**Looking through crystals that contain barium for a given maximum zone-centre phonon frequency without LO shift**

Which of 13 crystals that contain barium has a maximum zone-centre phonon frequency without LO shift of 356 cm⁻¹, within 20 cm⁻¹? To find out, the maximum zone-centre phonon frequency without LO shift is calculated with MACE-MPA-0 in MACE 0.3.16 for one candidate at a time.

The table below lists the volume per atom of each candidate, as known from earlier calculations.

| candidate | structure | volume per atom (Å³) |
|---|---|---|
| ThBaTe4 | C2/m | 36.06 |
| Ba3ZrPb2O9 | P-3m1 | 16.09 |
| BaSi2 | CdI2 type | 25.69 |
| BaEuAl8 | Cmmm | 22.32 |
| BaFeSn2O6 | P4/mmm | 13.84 |
| Ba3Ta2SnO9 | P-3m1 | 16.08 |
| BaMg2Hg3O6 | C2/m | 16.87 |
| BaSe | rock salt | 37.08 |
| BaHf2PbO6 | Pm | 14.77 |
| BaNaCePO6 | F-43m | 12.97 |
| Ba3Bi2O6 | I4/mmm | 19.96 |
| BaNaTiBiO6 | F-43m | 13.88 |
| Ba6GaN5 | P6_3/mcm | 25.43 |

Earlier results for crystals that contain barium show that those with a larger volume per atom mostly have a lower maximum zone-centre phonon frequency without LO shift. We use this to guide the choice among the candidates.

We begin with BaMg2Hg3O6, whose maximum zone-centre phonon frequency without LO shift comes out at 653 cm⁻¹.

We are above the target, so a crystal with a larger volume per atom comes next. For Ba6GaN5, with 25.43 Å³, the value is 493 cm⁻¹.

Since the value is too high, we choose BaSi2, which has a larger volume per atom of 25.69 Å³. The calculation yields 346 cm⁻¹.

This is close enough to the target of 356 cm⁻¹, so this is the crystal we set out to find.